The aim was to find the share of Ge replaced by Ti that brings the static permittivity of GeO2 (Pbcn) to 15, within 3. The calculations used PBEsol in VASP. Runs can be performed at 0, 50, 75 and 100 %, and at no other setting.

The starting point was 100 %, which gave 66. Starting at the limit of the range, the first run gave too high a value. The remaining settings all lie on one side of it. Of these, 75 % comes next. Its run gives 48. From the last two runs, a linear estimate puts the target at about 29 %. The run at the nearest setting, 50 %, yielded 26. The direction was right, but the step too small. We therefore continued to 0 % and obtained 14. This lies within the tolerance of the target value. No further runs are needed. Between the runs, the value of 15 would be reached at roughly 4.2 %.